Finding the pressure that gives ReWO6 (P4/mmm) a chosen lattice parameter a

The question is this. At which pressure does the lattice parameter a of ReWO6 (P4/mmm) reach 5.30 Å, within 0.01 Å? We answer it with calculations using PBEsol in VASP. The available settings are limited to 0, 3, 6 and 9 GPa. Other settings cannot be computed.

At 0 GPa, the starting point, the value comes out as 5.36 Å.

Here the result is too high. Since pressure usually shortens the lattice parameters, we can tell where to look rather than guess. The next run uses 3 GPa, and it yields 5.34 Å.

A linear estimate from the last two runs puts the target at about 9.0 GPa. The closest setting we can use is 9 GPa, and it gives 5.30 Å.

We are now within the tolerance, and the search is complete.